Using PBEsol in GPAW 26.7.0, we calculate the ionisation energy of candidates from a set of 12 films with (10-10) faces, one at a time, until one lies within 0.100 eV of 3.152 eV.

We start from the band gap of each candidate, which earlier calculations provide. The table shows the values.

```
candidate              crystal structure              film  band gap (eV)
Al6SbAs5(10-10)                     P31m             6.1 Å            0.7
CsMgCl3(10-10)                  P6_3/mmc            12.5 Å            5.2
Pb3SeS2(10-10)                     P-3m1            14.6 Å            0.7
ZnBe3Cd2Te3Se3(10-10)               P31m            12.2 Å            1.7
CdHgS2(10-10)                     P6_3mc            10.8 Å            0.7
CdS(10-10)                     NiAs type            13.2 Å            0.6
ZrSiC2(10-10)                     P6_3mc             8.5 Å            0.2
ZnTe(10-10)                       P6_3mc             7.4 Å            1.4
SiC(10-10)                        P6_3mc   8.0 Å, H-capped            2.6
MgSe(10-10)                     wurtzite             3.7 Å            3.1
Li3P(10-10)                     P6_3/mmc            10.9 Å            0.4
GeSn(10-10)                     wurtzite  11.2 Å, H-capped            0.4
```

Earlier results for films with (10-10) faces show that those with a larger band gap mostly have a higher ionisation energy. We use this to guide the choice.

For CdS(10-10), the first crystal we try, the result is 5.752 eV. To bring the result down, we choose ZrSiC2(10-10), whose band gap of 0.2 eV is smaller. Its result is 3.176 eV. This is the one we were looking for, found after two runs.